The question was which of 9 crystals that contain sulfur has a minimum direct gap of 1.6 eV, within 0.1 eV. The minimum direct gap had to be calculated with HSE06 in VASP for one candidate at a time. Before these calculations, the structures were relaxed with PBEsol. The mean atomic mass is already known for every candidate and is listed below:

| candidate | mean atomic mass (u) |
|---|---|
| SnPb6S7 (R-3) | 113.3 |
| Cd2SeS (P6_3mc) | 84.0 |
| GaCuS2 (P6_3/mmc) | 49.3 |
| MgCd2Se2S (Cmc2_1) | 73.2 |
| CaLa3As3S (P-6m2) | 89.2 |
| CsInP2S6 (Imm2) | 50.2 |
| GeSnSeS (R3m) | 75.6 |
| Zn5Se2S3 (I-4m2) | 58.1 |
| Cd2TeS (P6_3mc) | 96.1 |

To choose the next candidate, I relied on earlier results for crystals that contain sulfur: those with a higher mean atomic mass mostly show a smaller minimum direct gap.

The search began with GeSnSeS, which gave 0.4 eV. As the value was too low, I moved to GaCuS2, whose mean atomic mass of 49.3 u is lower. It gave 1.6 eV. The target is met by GaCuS2, at 1.6 eV, after two runs in all.